The question is which of 10 crystals of space group P4/m that contain germanium has a lattice parameter a of 10.36 Å, within 0.02 Å. The lattice parameter a is calculated for one candidate at a time with PBE in VASP 6.6.1. The candidates are listed below together with their mean atomic mass, which is known in advance.

| candidate | mean atomic mass (u) |
|---|---|
| Ca7Fe4Ge13 | 60.34 |
| Tm7InCo4Ge12 | 100.19 |
| Tm7InNi4Ge12 | 100.15 |
| Dy7V4InGe12 | 96.99 |
| Dy7Mn4HgGe12 | 101.23 |
| Cs2GePbI6 | 130.71 |
| Ca7Ni4Ge13 | 60.81 |
| Pr7InFe4Ge12 | 91.51 |
| Dy7InCo4Ge12 | 98.32 |
| Ho7InCo4Ge12 | 99.03 |

For crystals of space group P4/m that contain germanium, the lattice parameter a is mostly smaller where the mean atomic mass is higher, according to earlier results. This relation informs the selection.

The first calculation concerns Dy7V4InGe12. Its lattice parameter a comes out at 10.82 Å.

To bring the result down, a candidate with a higher mean atomic mass is needed. The next calculation is for Tm7InCo4Ge12, with a mean atomic mass of 100.19 u, and gives 10.30 Å.

This is below the target, so a crystal with a lower mean atomic mass is taken next. The choice is Dy7InCo4Ge12, whose mean atomic mass is 98.32 u, and it gives 10.38 Å.

This lies within the tolerance, and the crystal is accordingly the one being looked for.